This search varies the strain along [001] under uniaxial stress for PbClF (P4/nmm). The target is a band gap of 5.93 eV, give or take 0.01 eV. The calculations use GLLB-SC in GPAW. Before these calculations, the structures had been relaxed with PBEsol. The settings available for runs are -4.5, -3, -1.5 and 0 %, and no others.

First run: at 0 %, the value is 5.83 eV.

The first run sat at the edge of the available settings. Its value came out too low. All remaining candidates lie on one side, and -3 % is next. It yields 5.93 eV. The tolerance is met, so the search ends. It took two runs in total.